Find, among 10 crystals that contain tin, one with a minimum direct gap of 3.0 eV within 0.1 eV. Each candidate is calculated in turn with PBEsol in GPAW 26.7.0.

Start from formation energy, known for each candidate from earlier calculations.

| candidate | formation energy (eV/atom) |
|---|---|
| Mg2TiSnO6 (R3) | -2.5706 |
| SnSeS (Cm) | -0.3965 |
| SrSnF4 (R-3m) | -3.0579 |
| ZrTiSn2O6 (Pmm2) | -2.4123 |
| CaSnF4 (R-3m) | -3.0423 |
| Sc2ZnSnO6 (P-6m2) | -2.4350 |
| ZrHfSn2O6 (Pmm2) | -2.4956 |
| Ba4HfTi2SnO12 (Amm2) | -3.0231 |
| Sr2ZrSnO6 (P4mm) | -2.8266 |
| Si7GeSn4 (Pm) | 0.1032 |

Earlier results for crystals that contain tin show that a higher formation energy mostly goes with a smaller minimum direct gap. This guides the choice. The first candidate is CaSnF4, with a minimum direct gap of 3.8 eV. This is too high, so a crystal with a higher formation energy comes next: ZrTiSn2O6, with a formation energy of -2.4123 eV/atom. It gives 1.5 eV. Linear estimate from the last two results: a formation energy of about -2.8232 eV/atom. The closest remaining candidate is Sr2ZrSnO6, at -2.8266 eV/atom. It gives 3.0 eV. Its value matches 3.0 eV within the tolerance, so this is the crystal looked for.